**Choice of biaxial strain in the (001) plane for a set volume per atom of Al5InP6 (C222)**

The question is at which biaxial strain in the (001) plane the volume per atom of Al5InP6 (C222) reaches 20.71 Å³, within 0.02 Å³. Calculations with PBEsol in VASP 6.6.1 answer it. Runs are available only at the following settings: -2.25, -1.5, -0.75 and 0 %.

Run one is at -1.5 %. It gives 20.88 Å³. The value so far is too high. It is known that stretching a crystal usually gives it more volume. The next setting is chosen on the side this points to. That setting is -2.25 %. It gives 20.71 Å³. This lies within the tolerance, and the search ends.